Among 11 films with (100) faces that contain oxygen, one with a minimum direct gap of 6.50 eV within 0.10 eV is sought. Each candidate is calculated separately using r2SCAN+D3(BJ)-ATM in the unnamed plane-wave code. The table below lists the mean nearest-neighbour distance of each candidate, taken from earlier calculations.

\begin{tabular}{lrrr}
\hline
candidate & crystal structure & film & mean nearest-neighbour distance (Å) \\
\hline
BiVO4(100) & I4\_1/amd & 7.3 Å & 1.786 \\
BaZrO3(100) & I4/mcm & 6.0 Å & 2.118 \\
Ba2ZrO4(100) & I4/mmm & 10.4 Å & 2.233 \\
HfO2(100) & P4\_2/nmc & 14.4 Å & 2.031 \\
ScHfTaO6(100) & P4\_2nm & 4.8 Å & 1.912 \\
Al2O3(100) & C2/m & 5.8 Å & 1.780 \\
ZnAlNO(100) & Pca2\_1 & 13.7 Å & 1.834 \\
Sr2ZrTiO6(100) & I4/m & 5.6 Å & 2.009 \\
SrTiO3(100) & I4/mcm & 5.6 Å & 1.959 \\
CaSO4(100) & Cmcm & 10.5 Å & 1.621 \\
Sr2ZnCu2S2O2(100) & I4/mmm & 4.0 Å & 2.202 \\
\hline
\end{tabular}

Among films with (100) faces that contain oxygen, a larger mean nearest-neighbour distance has mostly gone together with a smaller minimum direct gap in earlier results, and the choice was made accordingly. Starting with Ba2ZrO4(100), the calculated minimum direct gap is 3.31 eV. Too low a value calls for a smaller mean nearest-neighbour distance. The next candidate, ZnAlNO(100) with 1.834 Å, gives 2.25 eV. The value for ZnAlNO(100) is further from the target than expected from its mean nearest-neighbour distance, which shows that mean nearest-neighbour distance is not all that counts. Since the value is too low, the next candidate should have a smaller mean nearest-neighbour distance. CaSO4(100) (1.621 Å) is chosen and gives 6.57 eV. The search ends here, as this crystal fits the target. In total, three runs were made.